# Screening crystals of space group P-3m1 for a chosen transverse speed of sound

This section records a search among 14 crystals of space group P-3m1 for one with a transverse speed of sound of 2.114 km/s, within 0.100 km/s. Each candidate was calculated in turn with PBEsol in VASP.

I start from the volumes per atom obtained in earlier calculations, which the table below gives for each candidate.

```
candidate	volume per atom (Å³)
Sr3SeS2	27.72
YIn5N6	12.85
BaCd2Sb2	31.60
Sc2Al3Ni	16.26
GaIn2Cu3O6	12.77
Ba3ZrSn2O9	14.31
HfTi2C3	10.69
Sn3Te2S	28.39
ScAlCu2O4	11.28
HfNb2C3	11.37
ZnPb2Te3	29.55
Mg3ZnGe2O8	11.01
Cd2SnS3	21.03
BaCa2Sb2	37.63
```

I relied on a trend seen in earlier results for crystals of space group P-3m1: where the volume per atom is larger, the transverse speed of sound mostly falls.

A first run for GaIn2Cu3O6 gives 2.517 km/s. That is too high, so I turned next to a crystal with a larger volume per atom: Sc2Al3Ni, whose volume per atom is 16.26 Å³. It gives 3.040 km/s. Against the rule of thumb, Sc2Al3Ni took the result further from the target. The volume per atom alone does not decide the outcome, and the search goes on. Since the result is too high, the next candidate has a larger volume per atom. I chose Sr3SeS2 (27.72 Å³), which gives 2.837 km/s. Since the result is too high, the next candidate has a larger volume per atom. I chose BaCd2Sb2 (31.60 Å³), which gives 1.576 km/s. The linear estimate from the last two results is a volume per atom of about 29.94 Å³. Among the remaining crystals, ZnPb2Te3 with 29.55 Å³ is nearest, and its result is 1.373 km/s. Here the result for ZnPb2Te3 went against the rule of thumb, away from the target. Since the volume per atom does not settle it, the search continues. Since the result is too low, the next candidate has a smaller volume per atom. I chose Sn3Te2S (28.39 Å³), which gives 2.193 km/s. This is the crystal sought, with a value that matches 2.114 km/s within the tolerance.